Aim: the biaxial strain in the (110) plane that brings the density of InAgSe2 (P-4m2) to 5.97 g/cm³, within 0.01 g/cm³. Method: LDA in CP2K. I can run the calculations only at the following settings: -1.5, 0, +1.5 and +3 %.

Run 1 is at 0 %. It gives 5.93 g/cm³.

So far the value is too low. It is known that stretching a crystal usually lowers its density. I therefore choose -1.5 % as the next setting and obtain 5.97 g/cm³. That meets the target of 5.97 g/cm³ within the tolerance, and the search ends after two runs.